### InCu7O4 (C2/m): setting the band gap by means of biaxial strain in the (001) plane

This section describes a search for the biaxial strain in the (001) plane that brings the band gap of InCu7O4 (C2/m) to 0.575 eV, within 0.006 eV. All runs use PBE in GPAW 26.7.0. Runs can be carried out at 0, +0.75, +1.5 and +2.25 % only.

Starting at 0 %, the value obtained is 0.497 eV. With the first run placed at the limit of the range and its value below the target, the choice of direction is fixed. The workflow proceeds to +1.5 %, for which the result is 0.575 eV. The deviation from 0.575 eV is within the tolerance. The search is therefore complete after two runs.